The question is at which strain along [100] under uniaxial stress the density of Au4Br2N3Cl (C2) reaches 8.12 g/cm³, within 0.01 g/cm³. I answered it with PBE calculations in Quantum ESPRESSO 7.5. I can only run it at -3, -1.5, 0, +1.5 and +3 %.

The first run, at -3 %, gives 8.26 g/cm³. The current value is too high. The relevant fact here is that stretching a crystal usually lowers its density. Following it, the next setting is -1.5 %. That run gives 8.22 g/cm³. Still short of the target, though in the right direction. At 0 % the result is 8.18 g/cm³. That step went the right way but not far enough. So I went further, to +1.5 %. It gives 8.15 g/cm³. A straight line through the last two runs reaches the target at about +3.0 %. The nearest available setting is +3 %, which gives 8.11 g/cm³. That is within the tolerance, so the search stops here.